The question is which of 13 crystals of three elements has a band gap of 1.56 eV, within 0.10 eV. The band gap is calculated for one candidate at a time with PBE+D3(BJ) in CP2K 2026.2. Structures used here come from an earlier relaxation with PBEsol. The table below lists the mean atomic mass, already known, for each candidate.

```
candidate,mean atomic mass (u)
Ga3Sb2As (I-4m2),87.94
Cd2As2O7 (C2/m),44.24
LaTeF (P4/nmm),95.17
MgZnO2 (Cm),30.42
GeSn3O8 (Immm),46.40
Zn5Te2S3 (C2),67.83
GaInN2 (P3m1),53.14
GaIn2As3 (P3m1),87.35
Ca2SnO4 (Pbam),37.55
CuAu5Sn6 (P-3m1),146.72
Al2AsP (R3m),39.96
Ge2SiN4 (Cc),32.77
AlGaSe3 (R-3c),66.72
```

Earlier results for crystals of three elements show that those with a higher mean atomic mass mostly have a smaller band gap, and this guides the choice. Starting with CuAu5Sn6, the calculation gives 0.00 eV. With the result too low, LaTeF is chosen for its lower mean atomic mass of 95.17 u. It yields 0.44 eV. This is too low, so a crystal with a lower mean atomic mass is next: GaInN2, with 53.14 u. It gives 0.34 eV. This does not follow the rule of thumb: GaInN2 lies further from the target than before, so more than the mean atomic mass is involved. The search continues. With the result too low, Ge2SiN4 is chosen for its lower mean atomic mass of 32.77 u. It yields 2.68 eV. Drawing a straight line through the two latest results gives a mean atomic mass of about 42.52 u. Among the remaining crystals, Cd2As2O7 (44.24 u) is nearest, with a result of 1.65 eV. That value lies close enough to 1.56 eV, and this crystal ends the search after five runs.